Calculations with PBE in CP2K are used to determine the shear strain between [001] and [100] at which InAgAu2 (Pmm2) reaches a Fermi velocity of 11.480 ×10⁵ m/s, allowing a deviation of 0.005 ×10⁵ m/s. The crystal structures used in these calculations had previously been relaxed with PBEsol. Calculations are available only at 0, +1.2, +2.4 and +3.6 %, so the answer can be given only in terms of these settings.

The first setting tried is 0 %, which gives 11.527 ×10⁵ m/s. With the first run at one end of the range producing a value that was too high, only settings lying on one side were left to examine. Of these, +2.4 % came next, and the result was 11.482 ×10⁵ m/s. This lies within the tolerance of the target, and the search therefore ends here.